The question was at which pressure the minimum direct gap of K2TeOF4 (Cmcm) would be 5.220 eV, with a tolerance of 0.040 eV. It was answered by runs with r2SCAN in VASP. The runs were restricted to the following settings: 0, 5, 10 and 20 GPa.

At 0 GPa, the starting point, the result was 5.481 eV. At the outermost setting, the first run had returned a value above the target. The search continued on the one remaining side with 10 GPa, which gave 5.038 eV. A linear estimate from the last two runs gave about 5.9 GPa, and the calculation was therefore made at 5 GPa, the nearest setting, yielding 5.222 eV. The target of 5.220 eV was thereby met within the tolerance, and the search ended after three runs.